A search by linear thermal expansion coefficient at 300 K among crystals of the Cu3Au type that contain iridium

Among 14 crystals of the Cu3Au type that contain iridium, we look for one that reaches a linear thermal expansion coefficient at 300 K of 7.29 ×10⁻⁶/K, within 0.10 ×10⁻⁶/K, calculating each candidate with PBEsol in VASP.

For each candidate, the formation energy is already known from earlier calculations:

```
candidate  formation energy (eV/atom)
NbIr3                          -0.633
Pt3Ir                           0.076
VIr3                           -0.496
Rh3Ir                          -0.013
AgIr3                           0.477
TaIr3                          -0.692
IrRu3                           0.022
ZrIr3                          -0.750
RhIr3                          -0.012
PdIr3                           0.176
CuIr3                           0.235
Pd3Ir                           0.133
Cu3Ir                           0.129
PtIr3                           0.094
```

Earlier results for crystals of the Cu3Au type that contain iridium show that those with a higher formation energy mostly have a larger linear thermal expansion coefficient at 300 K, and this guides the choice of the next candidate.

The search starts with AgIr3, whose linear thermal expansion coefficient at 300 K comes out as 9.38 ×10⁻⁶/K. Since the value is too high, we choose Rh3Ir, with a lower formation energy of -0.013 eV/atom. The calculation gives 7.20 ×10⁻⁶/K. The crystal thus fulfils the condition, and the search ends after two runs.